Tuning the minimum direct gap of Ga5InAs3P3 (P3m1) by pressure

To find out which pressure brought the minimum direct gap of Ga5InAs3P3 (P3m1) to 0.65 eV (within 0.02 eV), I did a series of calculations in ABINIT with PBEsol. The crystal structures had been relaxed with PBE before these calculations. The calculations could only be run at 0, 1.5, 3 and 4.5 GPa.

The starting point was 0 GPa, and the run there gave 0.38 eV.

The result from the first run, made at an end setting, was too low. Because no setting existed past that end, the search could only continue in one direction, and 3 GPa gave 0.64 eV. With that run inside the tolerance, the search was complete after two runs.